This run series determines the share of Zr replaced by Ti at which the lattice parameter c of Zr4HfN5 (Immm) reaches 15.510 Å, within 0.050 Å. Each run is a PET-MAD-S 1.6 calculation in UPET. Only the settings 0, 25, 50, 75 and 100 % are available for runs.

The search starts at 50 %. The result is 15.762 Å. The first value exceeds the target. To find the direction, a second run is made at 0 %. Its result is 16.224 Å. The last two results define a straight line. This line meets the target at about 77 %. The next run uses the nearest setting, 75 %, and gives 15.505 Å. This value lies within the tolerance. The search is complete after three runs.